### Finding the biaxial strain in the (100) plane that gives CaZrCu2S4 (Pc) a target band gap

The target here is a band gap of 0.701 eV for CaZrCu2S4 (Pc), accepted within 0.008 eV. Runs at different values of the biaxial strain in the (100) plane are calculated with PBEsol in VASP 6.6.1 until one meets it. Runs are available only at the following settings: 0, +1.2, +2.4 and +3.6 %.

The first run, at 0 %, gives 0.810 eV.

Because the first run was made at an extreme setting and came out too high, every remaining choice lies on one side of it. The workflow therefore moves to +1.2 %, and this run returns 0.755 eV.

From the last two runs, a linear estimate puts the target at about +2.4 %. The run is made at +2.4 %, the nearest available setting, and gives 0.698 eV.

The search is complete after three runs, because this value is within the tolerance.